At which biaxial strain in the (111) plane does the birefringence of Y2Ti2O7 (Fd-3m) reach -0.0075, within 0.0010? r2SCAN calculations in the unnamed code answer this. Calculations are available only at the following settings: -1.6, -0.8, 0, +0.8 and +1.6 %.

A first run is made at 0 %. It gives 0.0000.

The value is too high. With only one run the direction is unknown, so a second run follows at +0.8 %, giving 0.0069.

A linear estimate from the last two runs points to about -0.87 %. The closest setting available is -0.8 %, which gives -0.0069.

This is within the tolerance, which ends the search after three runs.